The aim is to find the biaxial strain in the (0001) plane at which LiCd5O3F5 (R3m) has a mean nearest-neighbour distance of 2.156 Å, within 0.001 Å. The runs were made with PBEsol in Quantum ESPRESSO. The choice is limited to -1, -0.5, 0, +0.5 and +1 %, since these are the only settings at which runs can be made.

At 0 %, the first run yields 2.146 Å. It is known that stretching a crystal usually moves its atoms apart. As the value obtained so far is too low, the search moves to +1 %, and the result there is 2.156 Å. The result lies within the tolerance, and the search stops here.